**Screening crystals that contain phosphorus by minimum direct gap**

To find a crystal with a minimum direct gap of 0.69 eV (within 0.07 eV) among 12 crystals that contain phosphorus, I ran PBE calculations in Quantum ESPRESSO 7.5, one candidate after another.

We already have the mean atomic mass for all of them, as listed here.

```
candidate	mean atomic mass (u)
CaMgPI (R3m)	55.56
Ba2TaPO6 (Fm-3m)	58.26
AlGa3As3P (Amm2)	61.49
K2NaGaP2 (Ibam)	38.81
LiBeP (P4/nmm)	15.64
CaCd2P2 (P-3m1)	65.37
InPS4 (I-4)	45.67
Al3PN2 (Cmc2_1)	23.32
GaIn5P6 (P31m)	69.14
Ga4As3P (Amm2)	66.83
Ga2B2PN3 (Cm)	29.26
Al2GaP3 (Cm)	36.10
```

Earlier results for crystals that contain phosphorus show that those with a higher mean atomic mass mostly have a smaller minimum direct gap, and I used that to guide the choice. K2NaGaP2 was calculated first and gave a minimum direct gap of 1.31 eV. Too high, so I moved to a crystal with a higher mean atomic mass, namely CaMgPI (55.56 u), which gave 2.34 eV. CaMgPI went the wrong way, contrary to the rule of thumb, which shows that the mean atomic mass is not the whole story. With the result too high, I turned to GaIn5P6, which has a higher mean atomic mass (69.14 u), and obtained 0.59 eV. A linear estimate from the last two points suggests a mean atomic mass of roughly 68.36 u. The closest remaining candidate is Ga4As3P at 66.83 u, which gave 0.43 eV. The value for Ga4As3P moved away from the target rather than towards it, a sign that the mean atomic mass alone doesn't decide things. Since the result is below the target, I picked AlGa3As3P, whose mean atomic mass is lower, at 61.49 u. It came out at 0.69 eV. So this is the crystal in question, and the search ended after five runs.